Among 10 crystals of space group P3m1, we look for one with a band gap of 1.02 eV within 0.05 eV. r2SCAN+D3(BJ) calculations in GPAW handle one candidate after the other. The calculations start from structures already relaxed with PBEsol.

The following table gives the known mean atomic mass for all candidates.

| candidate | mean atomic mass (u) |
|---|---|
| ZnHgSe2 | 106 |
| Cu4BrCl3 | 55 |
| AlCuTe2 | 86 |
| GaInAsP | 73 |
| Cd2AsCl | 84 |
| Al4BiAs3 | 68 |
| Zn3Cd3Se5S | 80 |
| Al2GaAs2P | 51 |
| Al4SbAs3 | 57 |
| GaBiAsP | 96 |

This trend holds for crystals of space group P3m1 in earlier results: as the mean atomic mass gets higher, the band gap mostly gets smaller. It guides which candidate comes next. For Al4BiAs3, the first candidate, the calculation yields 0.31 eV. To raise the value, the next candidate is Al2GaAs2P, with a lower mean atomic mass of 51 u. It gives 1.62 eV. The last two results, joined by a straight line, point to a mean atomic mass of about 59 u. Of the candidates left, Al4SbAs3 lies closest with 57 u. It gives 1.05 eV. This crystal meets the target, and the search ends.